### Screening crystals that contain gallium for a target volume per atom

Among 11 crystals that contain gallium, I look for one with a volume per atom of 12.009 Å³, within 0.700 Å³, calculating one candidate at a time with PBE in SIESTA. Here is the known mean atomic mass of every candidate.

```
candidate	mean atomic mass (u)
Ga3AlN4 (R3m)	36.52
ZrHf5AlGaN2 (Cm)	110.84
Al4GaIn2As6P (Cm)	63.41
GaIn2As3 (Cc)	87.35
AlGa3Sb4 (P3m1)	90.40
Ga2In2Sb3P (Pmm2)	95.67
YScGaN3 (P3m1)	40.93
GaB3As4 (R3m)	50.23
Al2Ga3Sb2As3 (I-4m2)	73.14
Ga3In3SbAs5 (Pm)	87.50
AlGaIn2Se4S2 (P1)	70.63
```

Among crystals that contain gallium, a higher mean atomic mass mostly goes with a larger volume per atom, according to earlier results. That guides which candidate I try.

1. The first candidate is AlGa3Sb4, with a volume per atom of 30.526 Å³.
2. That is too high, so I take a crystal with a lower mean atomic mass next: Ga3AlN4, whose mean atomic mass is 36.52 u. It gives 11.619 Å³.

This meets the target 12.009 Å³ within the tolerance, and the search ends with this crystal.